Finding a target effective hole mass among crystals of space group P3m1

The goal is a crystal with an effective hole mass of 0.307 mₑ. A deviation of up to 0.040 mₑ is accepted. There are 13 crystals of space group P3m1 to choose from. We calculate them one by one with r2SCAN in Quantum ESPRESSO 7.5. The geometries come from an earlier relaxation with PBE. Earlier calculations provide the band gap for each candidate, as listed in the table.

```
candidate  band gap (eV)
HfSi5C6             1.15
YAlO3               3.24
TiSiC2              0.79
ZnHgS2              0.62
LaScO3              4.00
ZnSiN2              0.83
Li4S3O              0.86
ScAl2BP4            0.99
B2PN                0.69
MgZn2CdS4           2.03
Zn2CdHgS4           0.94
Zn3HgS4             1.10
MgZn2CdO4           0.80
```

Earlier results for crystals of space group P3m1 show that those with a larger band gap mostly have a larger effective hole mass. This guides the choice of candidate. The first candidate is Zn2CdHgS4. Its effective hole mass comes out at 0.365 mₑ. The value exceeds the target. A smaller band gap is called for. MgZn2CdO4 has 0.80 eV and gives 0.707 mₑ. MgZn2CdO4 does not follow the rule of thumb. Its result is further from the target. Other factors besides the band gap must matter. We go on. Since the result is too high, ZnHgS2 comes next. Its band gap of 0.62 eV is smaller. The calculation gives 0.243 mₑ. Too low. The next candidate should have a larger band gap. TiSiC2, at 0.79 eV, gives 0.723 mₑ. Too high. The next candidate should have a smaller band gap. B2PN, at 0.69 eV, gives 0.309 mₑ. This is the crystal that was sought.